Among 8 crystals that contain manganese, the aim was to find one with a formation energy of -0.8232 eV/atom, within 0.0300 eV/atom. Each candidate was calculated separately with PBEsol in GPAW 26.7.0.

The mean atomic mass of each candidate was already known and is listed in the following table.

<table>
<tr><th>candidate</th><th>mean atomic mass (u)</th></tr>
<tr><td>TiMnIn2Te4 (I-42m)</td><td>105</td></tr>
<tr><td>MnAu3 (Cmmm)</td><td>161</td></tr>
<tr><td>MnCo2Ni4Pt (I4/mmm)</td><td>75</td></tr>
<tr><td>MnCuCl4 (Cmmm)</td><td>43</td></tr>
<tr><td>SrMnP2 (P4/nmm)</td><td>51</td></tr>
<tr><td>MnAuSb (P4/nmm)</td><td>125</td></tr>
<tr><td>MnZnSe2 (Cm)</td><td>70</td></tr>
<tr><td>MnGaAgPt (F-43m)</td><td>107</td></tr>
</table>

Among crystals that contain manganese, a higher mean atomic mass had mostly come with a higher formation energy in earlier results, so this trend was followed when picking candidates. First, TiMnIn2Te4 was calculated, giving a formation energy of -0.2154 eV/atom. Because the result was too high, the search turned to a lower mean atomic mass. MnCuCl4, with a mean atomic mass of 43 u, gave -0.8161 eV/atom. This was the crystal that was being looked for, so the search ended.